Screening crystals of space group R3m that contain nitrogen by density

We want to find, among 8 crystals of space group R3m that contain nitrogen, a crystal whose density is 5.2 g/cm³, allowing 0.1 g/cm³. The density is calculated for one candidate after another with MACE-MPA-0+D3(BJ) in MACE.

We already know the mean atomic mass of all candidates, as follows.

\begin{tabular}{lr}
\hline
candidate & mean atomic mass (u) \\
\hline
ScInN2 & 46.95 \\
YSc2InN4 & 43.71 \\
YSc3GaN5 & 36.35 \\
ZnSnN2 & 53.03 \\
YSc3AlN5 & 32.08 \\
ZnGeN2 & 41.51 \\
YSc3InN5 & 40.86 \\
ZrHfN2Cl2 & 61.44 \\
\hline
\end{tabular}

For crystals of space group R3m that contain nitrogen, earlier results suggest that where the mean atomic mass is higher, the density is mostly higher as well. That points us toward the next candidate.

1. We start with ZnGeN2, which gives 5.8 g/cm³.
2. Since the value is too high, we pick a candidate with a lower mean atomic mass. That is YSc3AlN5, at 32.08 u, which yields 4.7 g/cm³.
3. From a linear estimate based on the last two results, the target lies at a mean atomic mass of about 36.37 u. The nearest remaining candidate, YSc3GaN5 with 36.35 u, gives 5.3 g/cm³.

So this is the crystal in question, and no further candidates need to be checked.